Among 12 crystals of space group Fmmm, one with a Fermi velocity of 6.517 ×10⁵ m/s, within 0.200 ×10⁵ m/s, is sought. Calculations use PBEsol in FLEUR MaX-R8.1, for one candidate at a time.

The known mean atomic mass of the candidates is as follows.

<table>
<tr><th>candidate</th><th>mean atomic mass (u)</th></tr>
<tr><td>Al2Mo</td><td>49.97</td></tr>
<tr><td>Fe2Co</td><td>56.87</td></tr>
<tr><td>TaW2</td><td>182.88</td></tr>
<tr><td>ReMo2</td><td>126.04</td></tr>
<tr><td>Ta2V</td><td>137.61</td></tr>
<tr><td>MnFe2</td><td>55.54</td></tr>
<tr><td>Ta2Mo</td><td>152.62</td></tr>
<tr><td>Nb2Mo</td><td>93.92</td></tr>
<tr><td>AlW2</td><td>131.55</td></tr>
<tr><td>NbW2</td><td>153.53</td></tr>
<tr><td>TiW2</td><td>138.52</td></tr>
<tr><td>VW2</td><td>139.54</td></tr>
</table>

Earlier work on crystals of space group Fmmm shows a trend. A higher mean atomic mass mostly comes with a higher Fermi velocity. The next candidate is chosen with this in mind.

1. First comes TiW2. Its result is 4.627 ×10⁵ m/s.
2. Since the result is too low, TaW2 comes next. Its mean atomic mass of 182.88 u is higher. The calculation gives 7.973 ×10⁵ m/s.
3. From the last two results, a linear estimate gives a mean atomic mass of about 163.58 u. Among the remaining crystals, NbW2 is nearest, at 153.53 u. The calculation gives 8.324 ×10⁵ m/s.
4. This result goes the wrong way. By the rule of thumb, NbW2 should have come closer. Clearly the mean atomic mass is not the only factor. The search continues. Since the result is too high, VW2 comes next. Its mean atomic mass of 139.54 u is lower. The calculation gives 6.415 ×10⁵ m/s.

This crystal meets the target of 6.517 ×10⁵ m/s. No more candidates need testing.